This search looked for the biaxial strain in the (001) plane that gave Si (diamond) a mean nearest-neighbour distance of 2.3700 Å, within 0.0020 Å. The mean nearest-neighbour distance was calculated with PBE, using SIESTA. For this question, the available settings were -1.2, 0, +1.2 and +2.4 %, and each run used one of these values.

The search began at 0 %, with a result of 2.3814 Å. At this point the value was too high. From physics, stretching a crystal usually moves its atoms apart. Following this, -1.2 % was run next and gave 2.3694 Å. The result was within the tolerance, and the search ended here after two runs.